The aim is to find the strain along [100] under uniaxial stress at which the uniaxial stress of AlGa2BAs4 (Pm) reaches 0.772 GPa, within 0.100 GPa. Calculations with PBE in VASP 6.6.1 are used to answer this. Only the settings -1.5, -0.75, +0.75 and +1.5 % were available for the runs.

A first calculation at -0.75 % returns -0.738 GPa.

At this point the result is too low. It is known that more stretching needs more tensile stress. This points the search toward +1.5 %, where the value is 1.521 GPa.

A linear estimate from the last two results places the target near +0.75 %, so the next run is at +0.75 %, the closest available setting. It yields 0.753 GPa.

Since this falls within the tolerance, the search is finished.